Volume per atom of CdHgS2 (P3m1) as a function of strain along [0001] under uniaxial stress

Question: at which strain along [0001] under uniaxial stress does the volume per atom of CdHgS2 (P3m1) reach 25.357 Å³, within 0.020 Å³? We answer this with PBEsol calculations in VASP 6.6.1. Runs can be done at -2, -1, 0, +1 and +2 % and nowhere else. Any answer has to come from one of these settings.

Starting point: 0 %. This gives 25.171 Å³.

The search stands at a value that is too low. It is known that stretching a crystal usually gives it more volume. Following that, the next setting is +1 %. It gives 25.260 Å³.

The last two runs suggest, by a straight line, a setting of about +2.1 %. The closest we can use is +2 %. It gives 25.350 Å³.

The result falls within the tolerance. The search is done, with three runs in total.